**TaWO4 (P-42_1m): adjusting the strain along [100] under uniaxial stress to reach a given mean nearest-neighbour distance**

Using VASP and PBEsol, we look for the strain along [100] under uniaxial stress at which the calculated mean nearest-neighbour distance of TaWO4 (P-42_1m) equals 1.9971 Å, allowing a deviation of 0.0006 Å. Only -3, -1.5, 0, +1.5 and +3 % are available as settings for the runs, and any answer must be chosen from among them.

Our first run is at 0 %, and it comes out at 1.9939 Å. Since the value is too low and stretching a crystal usually moves its atoms apart, there is no need to test settings on the other side. The next run, at +1.5 %, produces 1.9973 Å. The result is within the accepted tolerance, so we can stop.